# LaB2C2 (P4/mbm): setting the mean nearest-neighbour distance by biaxial strain in the (001) plane

Calculations with PET-OMat-S, run in UPET 0.3.1, are used to find the biaxial strain in the (001) plane at which LaB2C2 (P4/mbm) has a mean nearest-neighbour distance of 1.826 Å to within 0.002 Å. The available settings are limited to -1, 0, +1 and +2 %.

Starting at 0 % gives 1.797 Å. So far the value is too low. It is known that stretching a crystal usually moves its atoms apart. Accordingly, +1 % is tried next and gives 1.812 Å. A straight line through the last two runs reaches the target at about +1.9 %. The nearest available setting is +2 %, which gives 1.827 Å. This is within the tolerance, so the search ends.